### Matching the volume per atom of TiNbSiGe (Pmmm) to a goal through the strain along [001] under uniaxial stress

Using PBEsol in Quantum ESPRESSO 7.5, we look for the strain along [001] under uniaxial stress that brings the volume per atom of TiNbSiGe (Pmmm) to 15.525 Å³, with a tolerance of 0.007 Å³. The available settings are limited to 0, +1, +2 and +3 %.

The first run, at 0 %, gives 15.471 Å³. Our current value is too low, and stretching a crystal usually gives it more volume. The search therefore moves to +2 %, which gives 15.542 Å³. Between 0 % and +2 % the value passes the target. Trying +1 %, inside that range, we get 15.506 Å³. Here the search finds no suitable setting. Neighbours +1 % and +2 % give results on either side of 15.525 Å³, and both are outside the tolerance. The best we can do is +2 %, at 15.542 Å³. Interpolating in a straight line between the two results, the target would be reached at about +1.5 %.

All the runs from this section are collected in the following table, in the order in which they were done.

| strain (%) | volume per atom (Å³) |
|---|---|
| 0 | 15.471 |
| 2 | 15.542 |
| 1 | 15.506 |